The task is to find the biaxial strain in the (110) plane at which the density of Ba2NbFeO6 (P4/mmm) reaches 6.470 g/cm³, within 0.010 g/cm³. We answer this with PBEsol calculations in VASP. Runs are limited to -1.6, -0.8, 0, +0.8 and +1.6 %, and no other setting can be chosen.

At +1.6 %, the first calculation gives 6.402 g/cm³. So far the result is too low, and stretching a crystal usually lowers its density. The search therefore moves to 0 %, on the side that corrects this, and obtains 6.548 g/cm³. A linear estimate based on the last two runs points to about +0.85 %. At +0.8 %, the closest setting available, we obtain 6.475 g/cm³. That is close enough to 6.470 g/cm³ to fall within the tolerance, and the search stops after three runs.

The table below lists every run described above, in the order in which it was made.

| strain (%) | density (g/cm³) |
|---|---|
| 1.6 | 6.402 |
| 0 | 6.548 |
| 0.8 | 6.475 |